Finding the biaxial strain in the (0001) plane at which Ti4AlN3 (P6_3/mmc) reaches a target mean nearest-neighbour distance

The task is to bring the mean nearest-neighbour distance of Ti4AlN3 (P6_3/mmc) to 2.1729 Å, within 0.0010 Å, by changing the biaxial strain in the (0001) plane. Each run is a PBEsol calculation in Quantum ESPRESSO 7.5. The available settings are 0, +1, +2 and +3 %. Runs at any other setting are not possible.

The first setting is 0 %. It gives 2.1639 Å. From physics we know that stretching a crystal usually moves its atoms apart. The current value is too low, so we move to +1 %. The result is 2.1728 Å. It is within the tolerance. So two runs were enough to reach the target.